Wanted is the biaxial strain in the (001) plane at which the mean nearest-neighbour distance of Li2PdH4 (I4/mmm) comes to 1.814 Å, give or take 0.001 Å. The answer comes from calculations with MACE-MPA-0 in MACE. Runs are possible only at -3, -1.5, 0, +1.5 and +3 %.

At 0 %, the first calculation gives 1.827 Å. So far the value is too high. It is known that stretching a crystal usually moves its atoms apart. This points to -1.5 % as the next setting. The result is 1.821 Å. The linear estimate from the last two runs is about -3.2 %. The next run uses the nearest available setting, -3 %, and gives 1.815 Å. This meets the target of 1.814 Å. The search took three runs.